### A crystal with a set formation energy, chosen from crystals that contain potassium

This section searches 9 crystals that contain potassium for one whose formation energy is −2.09 eV/atom, within 0.06 eV/atom. Each candidate is calculated in turn with PBE+D4 in CP2K. Earlier calculations give the following volume per atom for each of the candidates.

| candidate | volume per atom (Å³) |
|---|---|
| K3AgCl4 (Pm-3m) | 28.62 |
| RbKMg2F6 (Fm-3m) | 13.84 |
| KNa2SbS4 (I-42m) | 24.82 |
| K3SbS4 (I-43m) | 28.51 |
| KBiO2 (R-3m) | 17.66 |
| K5Sr2Sb3 (I4/mmm) | 41.96 |
| K3SbTe4 (I-43m) | 37.48 |
| KBiS2 (R-3m) | 26.90 |
| Rb3K3Ag2O2 (Pmmm) | 33.23 |

Among crystals that contain potassium, a larger volume per atom has mostly gone with a higher formation energy in earlier results, and the search uses this as a guide.

The first candidate is KNa2SbS4, and its formation energy comes out as −0.86 eV/atom.

With the value too high, a candidate with a smaller volume per atom follows. RbKMg2F6, whose volume per atom is 13.84 Å³, gives −3.26 eV/atom.

A straight line through the last two results puts the target at a volume per atom of about 19.19 Å³. Of the candidates left, KBiO2 comes nearest (17.66 Å³), and it gives −1.36 eV/atom.

For reference, the volume per atom sought lies in the interval from 13.84 Å³ to 17.66 Å³, as follows from the results so far and the rule used to choose candidates. The untried candidates all lie outside this interval. The search therefore closes without a match, and the closest computed value is −1.36 eV/atom, for KBiO2.